The volume per atom of ZnSe (wurtzite) is to be brought to 22.744 Å³, within 0.009 Å³, by choosing the strain along [0001] under uniaxial stress. Each run is a Stillinger-Weber calculation in LAMMPS. Restrict the search to -0.5, 0, +0.5 and +1 %, since these are the only settings at which runs can be carried out.

We start at 0 % and obtain 22.773 Å³. So far the result is too high, and stretching a crystal usually gives it more volume. This points to -0.5 %, where we obtain 22.726 Å³. The search ends without a match. Settings -0.5 % and 0 % sit next to each other and bracket 22.744 Å³, but both miss the tolerance. Of the two, -0.5 % comes closest with 22.726 Å³. Interpolating linearly gives an estimate of about -0.31 % for the target.